## Screening of crystals of the CdI2 type by quasiparticle mass enhancement

To find a quasiparticle mass enhancement of 1.15 within 0.01 among 8 crystals of the CdI2 type, the candidates are calculated one by one with PBEsol+DMFT in w2dynamics. All calculations start from structures relaxed beforehand with r2SCAN+D3(BJ). The DMFT results are for the paramagnetic state at 600 K. Earlier calculations give the maximum instantaneous d-shell moment of each candidate, listed in the following table.

```
candidate  max. instantaneous moment of a d shell (μB)
NbS2                                              1.68
VSe2                                              1.93
TiTe2                                             1.55
PdTe2                                             0.81
PdSe2                                             0.95
NiS2                                              1.03
PdS2                                              1.01
NbTe2                                             1.77
```

For crystals of the CdI2 type, earlier results indicate that the maximum instantaneous d-shell moment and the quasiparticle mass enhancement mostly rise together: a larger maximum instantaneous d-shell moment tends to accompany a larger quasiparticle mass enhancement. The choice of candidates follows this. The search starts with PdSe2, whose quasiparticle mass enhancement comes out as 1.04. To raise the value, the next candidate is NiS2, with a larger maximum instantaneous d-shell moment of 1.03 μB. Its result is 1.10. Because the result is too low, TiTe2 is calculated next. Its maximum instantaneous d-shell moment of 1.55 μB is larger, and it yields 1.15. This crystal fulfils the condition, which concludes the search.